The question was at which biaxial strain in the (11-20) plane the mean nearest-neighbour distance of SiO2 (P6_222) reaches 1.6148 Å, within 0.0008 Å. We answered it with r2SCAN+D4 calculations in VASP 6.6.1. Calculations could be set up at -2, -1, 0, +1 and +2 % and at no other settings.

We started at 0 %, which gave 1.6077 Å.

Because stretching a crystal usually moves its atoms apart and the last result was too low, the next setting followed directly: +2 %. Its run gave 1.6152 Å. That result met the target of 1.6148 Å, and no further runs were made.